For TiNbSi2 (Cmmm), the aim is to locate the biaxial strain in the (001) plane at which the Fermi velocity equals 4.292 ×10⁵ m/s within 0.020 ×10⁵ m/s. The runs below were done with PBEsol in GPAW 26.7.0. Calculations for this entry are available only at -2.4, -1.2, 0, +1.2 and +2.4 %.

The first run, at 0 %, gives 4.246 ×10⁵ m/s. That falls short of the target, but one run alone does not reveal the direction to take. A second run at +2.4 % yields 4.065 ×10⁵ m/s. Since the step led away from the target, the next setting, −1.2 %, lies on the opposite side. It gives 4.323 ×10⁵ m/s. The search ends without a setting inside the tolerance. The target of 4.292 ×10⁵ m/s lies between the results for −1.2 % and 0 %, which are neighbours among the available settings, but both miss it. The closest is −1.2 %, with 4.323 ×10⁵ m/s. Interpolating linearly between them places the target at roughly −0.7 %.